Which strain along [001] under uniaxial stress gives Mg2AsP7 (P1) a band gap of 1.59 eV? A deviation of up to 0.01 eV is accepted. The band gap is calculated with B3LYP in VASP. The structures were relaxed beforehand with HSE06. Only -3, -2, -1 and 0 % are open to calculation.

At 0 %, the result is 1.65 eV.
The result is too high, and the first run sat at the edge of the range. So only one direction is left. Running −1 % gives 1.62 eV.
A straight line through the last two runs reaches the target near −2.0 %. The nearest available setting is −2 %, which gives 1.59 eV.
This meets the target, 1.59 eV, within the tolerance. The search took three runs.